This search covers 10 crystals of space group I-43m that contain fluorine. We seek a lattice parameter a of 8.20 Å within 0.01 Å. Each candidate is calculated in turn with PBE+U in VASP.

The known mean atomic masses of the candidates are as follows.

```
candidate   mean atomic mass (u)
Mn4Zn3O6F6                 32.94
Mn3Sb4O6F6                 45.36
Cr4Co3O6F6                 31.30
Co3As4O6F6                 36.13
Fe3Sb4O6F6                 45.50
Mn3Pd4O6F6                 42.13
Mn3Bi4O6F6                 63.72
Ni3Sb4O6F6                 45.95
Fe3Bi4O6F6                 63.87
Ni3Bi4O6F6                 64.31
```

Among crystals of space group I-43m that contain fluorine, those with a higher mean atomic mass mostly have a larger lattice parameter a, according to earlier results. The search uses this trend.

1. First, Fe3Sb4O6F6: the lattice parameter a is 8.41 Å.
2. This is too high, so a crystal with a lower mean atomic mass is next: Cr4Co3O6F6, with 31.30 u. It gives 8.18 Å.
3. By a straight line through the last two points, the target lies near a mean atomic mass of 32.53 u. We take Mn4Zn3O6F6, with 32.94 u, and obtain 8.21 Å.

This is the crystal sought. In total, three runs were made.